Task: among 9 crystals of three elements, identify one whose volume per atom is 16.518 Å³ to within 0.600 Å³. The volume per atom is obtained with PET-OMAD-S calculations in UPET, one crystal at a time. Each candidate's mean atomic mass is already available and is listed here.

| candidate | structure | mean atomic mass (u) |
|---|---|---|
| BaMg3S4 | Pm-3m | 42.3 |
| LaYN2 | C2/m | 64.0 |
| Cu2HgBr4 | I-42m | 92.5 |
| W2Si3C5 | R3m | 51.2 |
| CoNiSi2 | P2_1 | 43.4 |
| CdHg4S5 | R3m | 107.5 |
| BaRh2P2 | I4/mmm | 81.0 |
| Si2Ge3Pb | I-4m2 | 80.2 |
| Pt4TeS3 | I-42m | 125.5 |

For crystals of three elements, earlier results show the volume per atom is mostly larger where the mean atomic mass is higher. That points the way. The calculation for BaRh2P2, taken first, gives 19.212 Å³. Too high, so LaYN2 is tried next, with its lower mean atomic mass of 64.0 u. Result: 16.293 Å³. This is the crystal we were looking for, so the search ends here.